Target: a minimum optical phonon frequency of 25 cm⁻¹, within 1 cm⁻¹. The candidates are 8 crystals of space group Pm that contain tellurium. We run SevenNet-0+D3(BJ) calculations in SevenNet, one crystal after another.

For each candidate, the mean nearest-neighbour distance is known from earlier calculations. The table lists these values.

```
candidate      mean nearest-neighbour distance (Å)
MgCd2HgTe4                                    2.80
InSb3Te5Se                                    2.96
Mo2TeSeS2                                     2.47
Mo4Te3Se5                                     2.57
W4Te3S5                                       2.49
Mo4TeSe7                                      2.55
ScBi2SbTe4Se2                                 2.89
Ga2BiSbTe6                                    2.75
```

We pick candidates using earlier results for crystals of space group Pm that contain tellurium. In that group, mean nearest-neighbour distances and minimum optical phonon frequencies mostly rise together. We start with Mo4Te3Se5. The result is 17 cm⁻¹. Below target. The next choice is Ga2BiSbTe6, with a larger mean nearest-neighbour distance of 2.75 Å. Its result is 24 cm⁻¹. This crystal meets the target of 25 cm⁻¹ within the tolerance. We stop here, after two runs.